Locating the biaxial strain in the (001) plane at which B2PN (Cm) reaches a target strain normal to the plane

For B2PN (Cm), we search for the biaxial strain in the (001) plane that brings the strain normal to the plane to 0.6 % within 0.1 %. Each run is a MACE-MPA-0 calculation in MACE 0.3.16. Keep in mind that calculations can be run only at -1.5, -0.75, +0.75 and +1.5 %, so the answer has to be one of these settings.

Our starting point is -1.5 %, which gives 1.2 %.
The result so far is too high, and a crystal that is stretched in a plane usually gets thinner across it. On that basis the search continues with -0.75 %, which returns 0.6 %.
Since this is within the tolerance, we stop here.